Which of 15 crystals of space group F-43m has a minimum direct gap of 5.889 eV, to within 0.100 eV? Each candidate is calculated in turn with PBE0@PBE in GPAW 26.7.0. Before these calculations, the structures had been relaxed using PBE. The candidates are listed below with their mean atomic mass, which is already known.

```
candidate   mean atomic mass (u)
KLaMgWO6                   48.21
Mg4SiSnO8                  26.57
CsLiMoO4                   42.83
K2ZrZnO4                   37.35
KAgGeF6                    37.07
LaMgTlMoO6                 55.95
BaCaYAsO6                  43.72
CsClO4                     38.73
CsKSnCl6                   55.94
MgZnAl4O8                  23.26
Y4MgZnSe8                  76.93
KAgSiF6                    32.12
BaCaYBiO6                  57.13
LaTlCdMoO6                 64.76
ZnAl4CdO8                  29.55
```

For crystals of space group F-43m, previous results suggest that the minimum direct gap is mostly smaller when the mean atomic mass is higher, and the candidates are chosen with this in mind.

First, BaCaYBiO6 is calculated: 4.376 eV. As the result is too low, the search moves to a lower mean atomic mass, choosing CsLiMoO4 (42.83 u). This gives 6.846 eV. A straight line through the last two results puts the target at a mean atomic mass of about 48.37 u. Of the candidates left, KLaMgWO6 comes nearest (48.21 u), and it gives 5.362 eV. Drawing a straight line through the two latest results gives a mean atomic mass of about 46.30 u. BaCaYAsO6, with 43.72 u, is the nearest of those remaining and gives 5.933 eV. That matches the target of 5.889 eV, and the search stops after four runs.